The question was which of these 9 crystals of space group P1 reaches a band gap of 4.764 eV, give or take 0.100 eV. I worked through them one by one with PBEsol in the unnamed code. I already had the mean nearest-neighbour distance of every candidate from previous calculations, listed below.

```
candidate	mean nearest-neighbour distance (Å)
Li8SeS3O16	1.642
MgZnCd2Te3Se	2.591
Si8GeSn3	2.407
Si3GeSnC	2.042
La2AuPt3SiSn3	2.678
Zn10TeSe3S6	2.354
Si2GeN4	1.747
Al8Ag3Au4Pt	2.586
Al3Ga3As4P2	2.394
```

I chose with one rule in mind: for crystals of space group P1, earlier results show the mean nearest-neighbour distance and the band gap mostly move in opposite directions, so a larger mean nearest-neighbour distance points to a smaller band gap. For MgZnCd2Te3Se, my first calculation, I got 1.046 eV. As the last result was too low, the search moved to a smaller mean nearest-neighbour distance and took Li8SeS3O16 (1.642 Å), giving 4.694 eV. So this is the crystal I was looking for, and I stopped after two runs.